Finding the biaxial strain in its plane that gives Ta2PdSe2S4 (single layer) a chosen mean nearest-neighbour distance

For Ta2PdSe2S4 (single layer), the mean nearest-neighbour distance depends on the biaxial strain in its plane. The search seeks a mean nearest-neighbour distance of 2.4256 Å, within 0.0007 Å. The calculations use UPET 0.3.1 with PET-OMAD-S. Runs can be made at 0, +0.5, +1 and +2 % only.

The search starts at 0 %. This gives 2.4238 Å. So far the value was too low. The search moved to +1 % because stretching a crystal usually moves its atoms apart. This run gave 2.4305 Å. The last two runs define a straight line. It meets the target at about +0.27 %. The next run is at +0.5 %, the nearest setting. The result is 2.4272 Å. The search ended without a suitable setting. The settings 0 % and +0.5 % are neighbours, and the target lies between their results. Neither result is within the tolerance. The closest is +0.5 %, with 2.4272 Å. Linear interpolation places the target of 2.4256 Å at about +0.26 %.

Each run described above is listed below. The rows follow the order of the runs.

```
strain (%)  mean nearest-neighbour distance (Å)
0                                        2.4238
1                                        2.4305
0.5                                      2.4272
```